**Share of O replaced by Se required for a target volume per atom in BaO (rock salt)**

Calculations with PBE in VASP are used to find the share of O replaced by Se at which BaO (rock salt) has a volume per atom of 35.1 Å³, within 0.6 Å³. Runs are restricted to 0, 25, 50, 75 and 100 %.

At 75 %, a value of 33.9 Å³ is obtained in the first run. A second run at 50 % is needed, because the first value is too low and one run gives no direction. It yields 30.4 Å³.

The search is reversed after a step in the wrong direction, and 100 % is calculated next, giving 36.9 Å³. The search ends without a setting being found. The results for 75 % and 100 %, which are neighbours among the available settings, enclose 35.1 Å³, yet both lie outside the tolerance. 75 % comes closest, at 33.9 Å³. By linear interpolation, 35.1 Å³ would be reached at about 85 %.